Calculations with PBE in Quantum ESPRESSO are run on one candidate at a time to find which of 11 point defects in crystals that contain scandium has a substitution energy of 1.2 eV, within 0.2 eV.

Earlier calculations supply the distance to the site's neighbours for the candidates, tabulated here.

```
candidate,crystal structure,defect,mean distance to neighbours (Å)
YScGaN3,P3m1,"S-doped, −3% biaxial strain in the (0001) plane, cell of 24 atoms",2.44
ScNi2,cubic Laves,"Ag-doped, cell of 24 atoms",2.55
ScAl2InO6,R3,"W-doped, cell of 40 atoms",2.12
ScHf3,P6_3/mmc,"Zr-doped, cell of 24 atoms",3.18
YSc2N3,C2/m,"Cd-doped, cell of 24 atoms",2.45
Sc2GaIn3N6,P4mm,"Cd-doped, cell of 48 atoms",2.43
LaY2ScO6,R3,"Ca-doped, cell of 30 atoms",2.34
ScInO3,R32,"Ge-doped, cell of 40 atoms",2.18
ScAl2N3,P-3m1,"S-doped, cell of 36 atoms",2.36
Sc3GaN4,Pmm2,"Cd-doped, cell of 32 atoms",2.33
Sc2InN3,P-3m1,"S-doped, cell of 24 atoms",2.48
```

Among point defects in crystals that contain scandium, a larger distance to the site's neighbours has mostly gone with a lower substitution energy in earlier results. The choice follows this.

Candidate one is S-doped ScAl2N3: 3.3 eV. That is too high. The next candidate has a larger distance to the site's neighbours: Ag-doped ScNi2 (2.55 Å), which gives 1.1 eV. This crystal is the one sought, and the search ends.